This workflow searches for the biaxial strain in the (0001) plane that brings the volume per atom of GaAlN2 (P3m1) to 10.520 Å³ (tolerance 0.030 Å³). Each run is a PET-OMAD-S+D3(BJ) calculation in UPET 0.3.1. Calculations can be carried out only at -2, -1, 0, +1 and +2 %, so any answer is restricted to these settings.

At 0 %, the initial run yields 10.738 Å³. At this point the result is too high. It is known that stretching a crystal usually gives it more volume, so the search moves to −1 %, obtaining 10.581 Å³. Since the value has moved towards the target but not reached it, −2 % is tried next, with a result of 10.426 Å³. The workflow reports no suitable setting. The target, 10.520 Å³, falls between the results of the adjacent settings −2 % and −1 %, and neither is within the tolerance. −1 % is the closer, giving 10.581 Å³. A linear estimate puts the crossing at about −1.4 %.

A complete list of the runs, in chronological order, is given below.

| strain (%) | volume per atom (Å³) |
|---|---|
| 0 | 10.738 |
| −1 | 10.581 |
| −2 | 10.426 |